The target is a maximum zone-centre phonon frequency without LO shift of 533.03 cm⁻¹ ± 2.00 cm⁻¹ for MgZnO2 (R3m). The biaxial strain in the (0001) plane is varied and each setting is evaluated with PBEsol in VASP. Calculations are available only at the following settings: -2.4, -1.2, 0, +1.2 and +2.4 %.

An initial run at +2.4 % gives 526.40 cm⁻¹.

An extreme setting was tried first. Its result was too low, which leaves only the settings on one side of it. Of these, +1.2 % is run next and gives 533.44 cm⁻¹. The target of 533.03 cm⁻¹ is thus reached within tolerance after two runs.